Finding the biaxial strain in the (001) plane that gives Ba2HfTiO6 (P4/mmm) a chosen volume per atom

At which biaxial strain in the (001) plane does the volume per atom of Ba2HfTiO6 (P4/mmm) reach 13.376 Å³, within 0.030 Å³? Calculations with HSE06 in the unnamed code answer this. The choice is limited to -1.5, -0.75, 0, +0.75 and +1.5 %, since runs are possible only there.

The search starts at 0 %, which gives 13.603 Å³. So far the result is too high, and stretching a crystal usually gives it more volume. The search therefore continues with -1.5 %, giving 13.321 Å³. Between -1.5 % and 0 % the target must be crossed, so -0.75 % comes next. It gives 13.461 Å³. No setting meets the target of 13.376 Å³. It lies between the results for -1.5 % and -0.75 %, and the closer of these is -1.5 % with 13.321 Å³. Linear interpolation places the target near -1.21 %.